### Target ionisation energy of Li2S (antifluorite): scan over thickness of a film with (111) faces

The task was to find the thickness of a film with (111) faces at which the ionisation energy of Li2S (antifluorite) reached 4.654 eV, within 0.006 eV. This was answered with calculations using PBEsol in PySCF. Runs were limited to 6.6, 9.9, 13.1 and 16.4 Å, and the answer was sought among these settings only.

The search began with a run at 6.6 Å and a result of 4.775 eV. The opening run sat at one end of the range of settings, and its result was too high. That left settings on one side only, and the run at 9.9 Å that followed gave 4.709 eV. Going further in the same direction, we ran the calculation at 13.1 Å and obtained 4.675 eV. The change was in the right direction but too small, so we went on to 16.4 Å and obtained 4.656 eV. The value fell within the tolerance around the target of 4.654 eV, which ended the search.